### Finding a crystal with a set band gap among crystals of space group Pnma

Which of 11 crystals of space group Pnma has a band gap of 1.3 eV, within 0.2 eV? I calculate the band gap one candidate at a time with LAK in VASP 6.6.1. I used structures that had already been relaxed with PBEsol. Each candidate's mean atomic mass is known in advance. The table gives it.

```
candidate,mean atomic mass (u)
LiFePO4,22.5
BaH2,46.4
Ti2O3,28.7
PtGe,133.9
SrH2,29.9
NiB,34.8
CdSeO3,47.9
CaH2,14.0
LiHgTe,111.7
Ta2C3,79.6
MgGeO3,29.0
```

Within crystals of space group Pnma, earlier results link a higher mean atomic mass to a smaller band gap in most cases. I let this steer the search.

My first run is for LiHgTe. The band gap is 0.0 eV. Too low. I pick Ta2C3, with a lower mean atomic mass of 79.6 u, and get 0.0 eV. That is too low, so I turn to a crystal with a lower mean atomic mass: CdSeO3, at 47.9 u. It gives 0.0 eV. The result is below the target. Next is LiFePO4, whose mean atomic mass is lower at 22.5 u. It gives 1.2 eV. The result is close enough to 1.3 eV. I take this crystal as the answer.